Finding the biaxial strain in the (001) plane that gives PbTiO3 (P4mm) the maximum zone-centre phonon frequency without LO shift we want

Our task is to find the biaxial strain in the (001) plane at which PbTiO3 (P4mm) has a maximum zone-centre phonon frequency without LO shift of 587 cm⁻¹, within 2 cm⁻¹. We shall do this by running LDA calculations in VASP 6.6.1. Each calculation has to use one of the settings listed here: 0, +1.2, +2.4 and +3.6 %.

The first run, at 0 %, gives 615 cm⁻¹. Our first run sat at one end of the range of settings, and the value it gave was too high. The only way forward is towards the other end, so we try +1.2 % next and obtain 597 cm⁻¹. A straight line through the last two runs reaches the target at about +1.9 %. The nearest setting available is +2.4 %, which gives 588 cm⁻¹. This lies within the tolerance, so the search is finished after three runs.

The table below lists every run described above, in the order in which they were carried out.

```
strain (%)	max. phonon at Γ, no LO shift (cm⁻¹)
0	615
1.2	597
2.4	588
```